This search looks among 9 crystals of three elements for one whose band gap is 2.392 eV within 0.100 eV, calculating candidates one by one with PBEsol in FLEUR MaX-R8.1. All structures had previously been relaxed with HSE06, a different method from the one used for the properties.

The table below gives the known mean atomic mass of each candidate.

\begin{tabular}{lr}
\hline
candidate & mean atomic mass (u) \\
\hline
AlAuTe2 (I-42d) & 119.8 \\
Lu2GeTe (I-42d) & 137.5 \\
HfSnO4 (Cmmm) & 60.2 \\
SrCaF4 (P4/mmm) & 33.9 \\
Ba4MgO5 (I4/m) & 65.4 \\
SrPbO2 (P-3m1) & 81.7 \\
LiScO2 (R-3m) & 21.0 \\
SrGeO3 (cubic perovskite) & 41.6 \\
ZrCdO3 (R-3) & 50.3 \\
\hline
\end{tabular}

Among crystals of three elements, a higher mean atomic mass has mostly gone with a smaller band gap in earlier results, which helped direct the search.

1. The search starts with SrPbO2, for which the band gap is 0.944 eV.
2. To raise the result, we choose a crystal with a lower mean atomic mass, HfSnO4 at 60.2 u, which gives 2.346 eV.

Since this result lies within the tolerance, the crystal is the one sought, and no further candidates were needed.